Which of the films that contain gallium has the required ionisation energy?

We are given 9 films that contain gallium and wish to find one whose ionisation energy lies within 0.1 eV of 5.0 eV. The ionisation energy is computed for a single candidate at a time, with LDA in CP2K. Before these calculations were made, each structure was relaxed using r2SCAN.

We begin with the band gap of each candidate, known from previous calculations and set out below.

<table>
<tr><th>candidate</th><th>crystal structure</th><th>film</th><th>band gap (eV)</th></tr>
<tr><td>AlGa2As3(11-20)</td><td>P3m1</td><td>6.0 Å</td><td>0.31</td></tr>
<tr><td>AlGa4Sb5(100)</td><td>Imm2</td><td>4.4 Å</td><td>1.02</td></tr>
<tr><td>AlGa3PN3(010)</td><td>Cm</td><td>6.7 Å</td><td>1.58</td></tr>
<tr><td>ScGaO3(001)</td><td>Pnma</td><td>5.0 Å</td><td>2.85</td></tr>
<tr><td>Al2GaInSb4(010)</td><td>Cm</td><td>6.6 Å</td><td>0.15</td></tr>
<tr><td>GaInF6(11-20)</td><td>R-3</td><td>12.9 Å</td><td>2.99</td></tr>
<tr><td>AlGaInAs3(10-10)</td><td>P6_3mc</td><td>3.5 Å</td><td>1.52</td></tr>
<tr><td>Al2GaInN4(010)</td><td>Cm</td><td>4.8 Å</td><td>1.02</td></tr>
<tr><td>GaTlTe2(100)</td><td>I4/mcm</td><td>8.4 Å</td><td>0.71</td></tr>
</table>

We are guided by earlier results for films that contain gallium: within this group, a larger band gap mostly goes with a higher ionisation energy.

1. For the first candidate, AlGaInAs3(10-10), we obtain an ionisation energy of 5.3 eV.
2. That is too high, so we turn to a crystal with a smaller band gap: AlGa4Sb5(100), whose band gap is 1.02 eV. It gives 5.0 eV.

So this is the crystal we were seeking, and no further candidates need be examined.